The question is which of 8 crystals of space group P-3m1 that contain gold has a transverse speed of sound of 1.220 km/s, within 0.030 km/s. We calculate the transverse speed of sound with PBE in the unnamed plane-wave code, one candidate at a time. Each candidate's volume per atom is already known from earlier calculations, and the table shows them.

<table>
<tr><th>candidate</th><th>volume per atom (Å³)</th></tr>
<tr><td>AuPtSn2</td><td>22.2</td></tr>
<tr><td>CuAuSn2</td><td>21.5</td></tr>
<tr><td>Rb2LiAu3</td><td>33.8</td></tr>
<tr><td>AuRhSn2</td><td>21.3</td></tr>
<tr><td>InAuSn2</td><td>27.5</td></tr>
<tr><td>ScGaAu2S4</td><td>22.0</td></tr>
<tr><td>RbLi2Au3</td><td>23.8</td></tr>
<tr><td>ScGaAu2O4</td><td>13.3</td></tr>
</table>

We can lean on what is known for crystals of space group P-3m1 that contain gold. There, those with a larger volume per atom have mostly shown a lower transverse speed of sound, and this guides the choice.

The first candidate is CuAuSn2, which gives 1.663 km/s. We're over the target, so the next candidate should have a larger volume per atom. InAuSn2 has 27.5 Å³, and it comes out at 1.175 km/s. Too low. We go to a smaller volume per atom and take AuPtSn2, whose volume per atom is 22.2 Å³. That gives 1.469 km/s. Since that's too high, we look for a larger volume per atom. For RbLi2Au3 the volume per atom is 23.8 Å³, and the result is 1.221 km/s. Since the result is within the tolerance of the target value, this is the crystal we wanted.